Suppose we want the mean nearest-neighbour distance of BaF2 (fluorite) to be 2.708 Å, give or take 0.001 Å. What strain along [001] under uniaxial stress is needed? Calculations with PET-OMat-S+D3(BJ), using UPET, will tell us. Runs are possible at -2.4, -1.2, 0, +1.2 and +2.4 %, and at no other settings in between or beyond these.

We begin at 0 %, which gives 2.703 Å. At the moment the value is too low. It helps to recall that stretching a crystal usually moves its atoms apart. Following this, we choose +2.4 %, and the result is 2.713 Å.

Fitting a straight line to the last two runs puts the target at about +1.2 %. Running at the nearest available setting, +1.2 %, we obtain 2.708 Å. The result is close enough to the target value of 2.708 Å, so no further runs are needed.